### Search over volume per atom for a prescribed pressure of AlCo (rock salt)

We sought the volume per atom at which the pressure of AlCo (rock salt) reaches 134.3 GPa, within 7.0 GPa, using PBE calculations in VASP. Runs are available at 8.785, 9.615, 12.795, 12.798 and 13.755 Å³ and at no other settings.

A calculation at 12.795 Å³ gives a value of 10.0 GPa. The value obtained so far is too low. Since a smaller volume means a higher pressure, the next run was made at 9.615 Å³, which gives 89.7 GPa. From the last two runs, a linear estimate puts the target at approximately 7.835 Å³. At 8.785 Å³, the closest available setting, the value is 135.0 GPa. This lies within the tolerance, and the search ends here.